## Al5CuWMo (P4/mmm): biaxial strain in the (001) plane for a specified density

Task: find the biaxial strain in the (001) plane at which the density of Al5CuWMo (P4/mmm) reaches 6.827 g/cm³, within 0.020 g/cm³. Calculations with PBE in Quantum ESPRESSO 7.5 answer this. Only the following settings are available for runs: -1.6, -0.8, 0, +0.8 and +1.6 %.

A first calculation at 0 % yields 6.722 g/cm³.

The value is too low. Since stretching a crystal usually lowers its density, the next run uses −1.6 %, which gives 6.899 g/cm³.

A linear estimate from the last two runs puts the target at about −0.95 %. The run at −0.8 %, the closest setting, gives 6.813 g/cm³.

That meets the target within the tolerance. The search stops here after three runs.